Share of Al replaced by Ga as a control on the transverse speed of sound of Al4SbAs3 (Pmm2)

Which share of Al replaced by Ga gives Al4SbAs3 (Pmm2) a transverse speed of sound of 2.83 km/s, within 0.02 km/s, is the question here, and calculations with PET-MAD-S 1.6 in UPET settle it. Only the settings 0, 25, 50 and 75 % enter the calculations, so the answer must come from among them.

A first run at 0 % returns 3.07 km/s. With the first run at the edge of the range and its value too high, every remaining candidate lies on one side. The search turns to 50 % and obtains 2.83 km/s. This is within the tolerance of the target value, so the search ends.